### Search over biaxial strain in the (001) plane for a chosen density in Ga2AsP (Pmn2_1)

At which biaxial strain in the (001) plane does the density of Ga2AsP (Pmn2_1) come to 4.499 g/cm³, within 0.007 g/cm³? Calculations with MACE-MPA-0 in MACE 0.3.16 are used to answer this. Calculations are available only at the following settings: -1, 0, +1 and +2 %.

Starting at -1 %, the result is 4.642 g/cm³. Because stretching a crystal usually lowers its density, a value that is too high points the search towards 0 %, where the result is 4.593 g/cm³. The last two runs, joined by a straight line, point to about +1.9 %. The nearest setting that can be used is +2 %, giving 4.503 g/cm³. As this falls within the tolerance, the search is complete.